**TaB2 (P6/mmm): adjusting pressure to reach a set mean nearest-neighbour distance**

The question was at which pressure the mean nearest-neighbour distance of TaB2 (P6/mmm) reaches 1.987 Å, within 0.001 Å. We answered it with PBEsol calculations in the unnamed plane-wave code. Runs were only possible at 0, 2, 4 and 8 GPa.

A first run was made at 0 GPa and gave 1.995 Å. Because pressure usually brings the atoms closer together and the last result was too high, the next setting followed directly: 2 GPa. Its run gave 1.991 Å. A linear estimate from the last two runs gave about 4.0 GPa. At 4 GPa, the nearest available setting, the result was 1.987 Å. It lay within the tolerance, and the search stopped there.